Which of the crystals that contain titanium has the wanted band gap?

Using rSCAN in GPAW 26.7.0, I calculate the band gap of one candidate at a time until one of 10 crystals that contain titanium reaches 2.799 eV, within 0.100 eV. Before these calculations, I relaxed the crystal structures with LDA.

The following list shows the mean atomic mass of all candidates, which is available before the search begins.

```
candidate   structure  mean atomic mass (u)
Ti3Pb        P6_3/mmc                    88
TiMo3C4          P3m1                    48
TiO2         P4_2/nmc                    27
BaTiO3           Amm2                    47
TiTa3C4          P3m1                    80
TiNbMn2Fe2     Cmc2_1                    60
TiSi2            Fddd                    35
TiBrCl         P4/nmm                    54
TiGe3C4          P3m1                    39
TiO2         I4_1/amd                    27
```

Among crystals that contain titanium, a higher mean atomic mass mostly goes with a smaller band gap, as earlier results show. This tells me which candidate to try.

I start with BaTiO3, whose band gap comes out as 2.436 eV. The value falls short of the target, so I move to TiGe3C4, whose mean atomic mass of 39 u is lower. The calculation gives 1.232 eV. The result for TiGe3C4 moved away from the target, against the rule of thumb, so the mean atomic mass is not all that counts. I carry on with the search. Since the value is too low, I choose a crystal with a lower mean atomic mass, namely TiO2 (P4_2/nmc) at 27 u. Its result is 2.848 eV. With this crystal I have found the one with 2.799 eV, after three runs in all.